# Pressure as a control of the volume per atom in AlAs (zinc blende)

For AlAs (zinc blende), we seek the pressure giving a volume per atom of 22.10 Å³, with a tolerance of 0.10 Å³, from PBE+rVV10L calculations carried out in VASP 6.6.1. Calculations are available only at 0, 2, 4 and 8 GPa.

The first run, at 0 GPa, gives 23.35 Å³.

It is known that pressure lowers the volume per atom. As the result was too high, the search moved to 2 GPa and obtained 22.72 Å³.

The linear estimate from the last two runs places the target near 4.0 GPa. We run at 4 GPa, the closest available setting, and obtain 22.17 Å³.

The result meets the target of 22.10 Å³ within the tolerance, ending the search after three runs.